**Finding a crystal with a target lattice parameter a among crystals of space group R-3**

Among 12 crystals of space group R-3, find one with a lattice parameter a of 5.48 Å (tolerance 0.04 Å). Calculations: revPBE in SIESTA 5.4.2, one candidate per run. For all candidates the mean atomic mass is known already:

```json
[
  {"candidate": "La2BeSnO6", "mean atomic mass (u)": 50.15},
  {"candidate": "LiBiO3", "mean atomic mass (u)": 52.78},
  {"candidate": "CaLa2SnO6", "mean atomic mass (u)": 53.26},
  {"candidate": "MgTiAl2O6", "mean atomic mass (u)": 22.21},
  {"candidate": "CaSnF6", "mean atomic mass (u)": 34.10},
  {"candidate": "CaLa2CrO6", "mean atomic mass (u)": 46.59},
  {"candidate": "CuSnF6", "mean atomic mass (u)": 37.03},
  {"candidate": "MgTiO3", "mean atomic mass (u)": 24.03},
  {"candidate": "CdSnF6", "mean atomic mass (u)": 43.14},
  {"candidate": "LiTaO3", "mean atomic mass (u)": 47.18},
  {"candidate": "LiNbO3", "mean atomic mass (u)": 29.57},
  {"candidate": "La2HgSnO6", "mean atomic mass (u)": 69.31}
]
```

Earlier results for crystals of space group R-3 show that a higher mean atomic mass mostly goes with a larger lattice parameter a, which guides the choice here.

Starting with LiNbO3: 5.29 Å. Fell short. Next, CuSnF6, whose mean atomic mass is higher at 37.03 u, gives 5.32 Å. As the value fell short of the target, CdSnF6, whose mean atomic mass is higher at 43.14 u, was calculated next and gave 5.49 Å. So this one matches 5.48 Å, and the search ends here.